We look for the biaxial strain in the (001) plane that brings the volume per atom of Si2GeSnO8 (Cmm2) to 9.32 Å³, with a tolerance of 0.02 Å³, using PBE calculations in CP2K 2026.2. Calculations can only be run at the following settings: -3, -2, -1 and 0 %.

Starting at -1 %, we obtain 9.45 Å³.

The value so far is too high. Since stretching a crystal usually gives it more volume, the next setting should be -2 %, which gives 9.32 Å³. That is within the tolerance, so -2 % is the answer, with a value of 9.32 Å³.